The task is to find the thickness of a film with (111) faces at which CaF2 (fluorite) has a minimum direct gap of 6.81 eV, to within 0.01 eV, using calculations with WC in Quantum ESPRESSO. The crystal structures used here had been relaxed beforehand with PBE. The set of possible settings is fixed: runs can be made at 6.4, 9.6, 12.7 and 15.9 Å, but not at any other value.

We begin with a run at 15.9 Å, which gives 6.93 eV. Since the first run already sat at an end of the range and came out too high, the search can only move the other way. 9.6 Å gives 6.87 eV. The direction was right, the distance too small. Going on to 6.4 Å, we get 6.81 eV. This lies within the tolerance of the target, so the search ends here.